We search 16 crystals of space group Amm2 for a shear modulus of 111 GPa, within 5 GPa, calculating one candidate at a time with PET-OMAD-S in UPET. The following table gives the volume per atom of every candidate, as found in earlier calculations.

```
candidate   volume per atom (Å³)
HfTi3CN                    13.20
ScZr3B2C4                  11.60
Sc2Zn2CdPd                 17.36
Ti2Pd3WGe3                 15.11
YSc3In2N6                  12.21
Zn4Te2SeS                  24.25
W2SiGe3                    14.52
Ba2Ge5Sn                   25.73
PdPtSi                     14.07
Cd4SeS3                    25.55
TiAl4W                     15.30
ZrMoSi2Ge2                 15.41
Pd5PtGe3                   14.84
Ta3W3B2P2                  13.10
Al4As3P                    22.25
TaVWN3                      9.75
```

Among crystals of space group Amm2, a larger volume per atom has mostly gone together with a lower shear modulus in earlier results. This trend, which we apply only within crystals of space group Amm2, guides our choice.

The search starts with ZrMoSi2Ge2, for which the result is 87 GPa. The value is too low. A smaller volume per atom should help, so we take Ta3W3B2P2, whose volume per atom is 13.10 Å³, and obtain 111 GPa. We have therefore found the crystal in question and can stop here.